Selecting from sheets that contain tungsten by energy above the bulk

From a set of 9 sheets that contain tungsten, a crystal with an energy above the bulk of 0.580 J/m², within 0.005 J/m², is to be found. For this, PET-OMat-S+D3(BJ) calculations in UPET 0.3.1 are carried out on one candidate after another.

For each candidate, the layer spacing has already been calculated. The values are as follows.

\begin{tabular}{lrr}
\hline
candidate & form & layer spacing (Å) \\
\hline
W2MoSeS5 & 2 layers & 6.20 \\
WTeSe & 4 layers & 6.63 \\
WS3 & 3 layers & 5.48 \\
WMoTeS3 & 2 layers & 6.49 \\
W2TeSe3 & 2 layers & 6.64 \\
WS2 & 4 layers & 6.15 \\
Cu2WSe2S2 & 2 layers & 5.16 \\
WMo3S8 & 2 layers & 6.12 \\
WSeS & 5 layers & 6.31 \\
\hline
\end{tabular}

Earlier results show a trend for sheets that contain tungsten: those with a larger layer spacing mostly have a higher energy above the bulk. Candidates are chosen with this in mind. Beginning with WMoTeS3, the calculation yields an energy above the bulk of 0.555 J/m². The result lies below the target. Moving to a larger layer spacing, the next candidate is W2TeSe3 (6.64 Å), which gives 0.579 J/m². This satisfies the tolerance, so the crystal is the one sought. The search required two runs in total.